The aim is a crystal among 11 crystals of space group P-4m2 whose degree of spin polarisation near the Fermi level is 81 %, within 3 %. The degree of spin polarisation near the Fermi level is obtained with r2SCAN in VASP 6.6.1 for one candidate after another. The crystal structures were relaxed beforehand with PBEsol. The candidates and their known mean atomic masses are:

| candidate | mean atomic mass (u) |
|---|---|
| Fe3Co2Ni3 | 57.7 |
| RbVCuN2 | 45.6 |
| Li2VSe2 | 44.6 |
| CdCoO2 | 50.8 |
| Mn3In2Ru3C2 | 72.2 |
| MnCo2Ni4Pd | 64.2 |
| NaVCuN2 | 33.1 |
| Fe3Pd3Pt2 | 109.6 |
| KVCuN2 | 36.3 |
| Co3Ni3Ru2 | 69.4 |
| CsVCuN2 | 55.1 |

Among crystals of space group P-4m2, a higher mean atomic mass has mostly gone with a lower degree of spin polarisation near the Fermi level in earlier results. The search uses this to pick the next candidate. RbVCuN2 comes first and gives a degree of spin polarisation near the Fermi level of 98 %. With the value too high, the next candidate is Fe3Co2Ni3, with a higher mean atomic mass (57.7 u). It yields 59 %. The last two results, joined by a straight line, point to a mean atomic mass of about 50.9 u. CdCoO2, at 50.8 u, is the closest left and gives 81 %. This is the crystal sought. The search took three runs.